Goal: find which of 13 sheets that contain oxygen has an ionisation energy of 4.46 eV, within 0.20 eV. Candidates are calculated one at a time with r2SCAN+rVV10 in VASP. The structures used here had been relaxed with r2SCAN+D3(BJ). The table lists the band gap of each candidate as obtained in earlier calculations.

\begin{tabular}{lrr}
\hline
candidate & form & band gap (eV) \\
\hline
VClO & single layer & 0.196 \\
CdMoTeO6 & single layer & 3.555 \\
LuBiS2O & single layer & 0.979 \\
AgBiCl2O & single layer & 1.349 \\
As2O3 & 3 layers & 4.014 \\
SbPO4 & single layer & 4.998 \\
SbAsO4 & single layer & 4.266 \\
ZnCdH4O4 & 2 layers & 2.680 \\
LaIO & 2 layers & 3.834 \\
Ge3Sb2O9 & single layer & 4.694 \\
Tl2O & 4 layers & 0.995 \\
ZrMo2O8 & 2 layers & 3.638 \\
SnO & 3 layers & 0.595 \\
\hline
\end{tabular}

The choice is guided by earlier results for sheets that contain oxygen: there, a larger band gap mostly means a higher ionisation energy.

1. Starting with LuBiS2O, we obtain an ionisation energy of 4.92 eV.
2. Above target. The next candidate, SnO, has a smaller band gap of 0.595 eV and gives 4.44 eV.

This crystal is therefore the one looked for. Search complete after two runs.